**Tuning the uniaxial stress of YNbGe2O8 (I-4) through the strain along [100] under uniaxial stress**

To find the strain along [100] under uniaxial stress at which YNbGe2O8 (I-4) attains a uniaxial stress of 5.14 GPa, within 0.50 GPa, we performed a series of PBEsol calculations with VASP. Since runs are possible only at -2, -1, +1 and +2 %, the answer is restricted to these values.

At +1 %, the initial run gives 2.64 GPa.

It is known that more stretching needs more tensile stress. As the current result was too low, this pointed to +2 % as the next setting, and the run there gave 5.27 GPa. The run at +2 % meets the target with a value of 5.27 GPa, concluding the search after two runs.